Matching a wanted surface energy among films with (11-20) faces

Our task is to find, among 11 films with (11-20) faces, a crystal whose surface energy is 1.98 J/m², within 0.07 J/m². Each candidate is calculated in turn with MACE-MPA-0, using MACE. The mean nearest-neighbour distance of each candidate is known from earlier calculations and is listed below.

| candidate | crystal structure | film | mean nearest-neighbour distance (Å) |
|---|---|---|---|
| MoSiC2(11-20) | R3m | 9.3 Å | 1.893 |
| MoC(11-20) | WC type | 5.8 Å | 2.100 |
| HfTa2O6(11-20) | P-3m1 | 7.2 Å | 1.985 |
| AlInAsP(11-20) | R3m | 10.3 Å | 2.449 |
| Al3Rh(11-20) | P-6m2 | 5.8 Å | 2.494 |
| Si6SnPb(11-20) | R3m | 4.1 Å | 2.441 |
| ZnCuTeS(11-20) | R3m | 3.8 Å | 2.335 |
| Ba2N(11-20) | R-3m | 9.8 Å | 2.558 |
| CoPtSi4(11-20) | R-3m | 7.8 Å | 2.328 |
| Nb4CS2N(11-20) | P-3m1 | 6.6 Å | 2.218 |
| MgCdSe2(11-20) | P3m1 | 8.6 Å | 2.571 |

Among films with (11-20) faces, a larger mean nearest-neighbour distance has mostly gone together with a lower surface energy in earlier results, and this guides our choice.

We begin with HfTa2O6(11-20), for which the calculation gives 0.36 J/m². The result is below the target. We therefore try MoSiC2(11-20), with a smaller mean nearest-neighbour distance of 1.893 Å, and obtain 2.01 J/m². This is the crystal we were looking for, and the search ends here after two runs.